The search concerned HgSe (zinc blende): at which biaxial strain in the (111) plane would its mean nearest-neighbour distance be 2.679 Å, within 0.002 Å? It was carried out with PBEsol in CP2K 2026.2. Only the settings -2.4, -1.2, 0, +1.2 and +2.4 % were open to calculation.

The search began at -2.4 %, where the value came out at 2.649 Å. So far the result had been too low. It is known that stretching a crystal usually moves its atoms apart. The search therefore moved to 0 %, and this gave 2.673 Å.

The change had been in the right direction but too small. A run further on, at +1.2 %, gave 2.680 Å. This lay within the tolerance of the target, and the search ended there after three runs.

The complete record of runs, in the order in which they were made, is given in the following table.

```json
[
  {"strain (%)": -2.4, "mean nearest-neighbour distance (Å)": 2.649},
  {"strain (%)": 0, "mean nearest-neighbour distance (Å)": 2.673},
  {"strain (%)": 1.2, "mean nearest-neighbour distance (Å)": 2.680}
]
```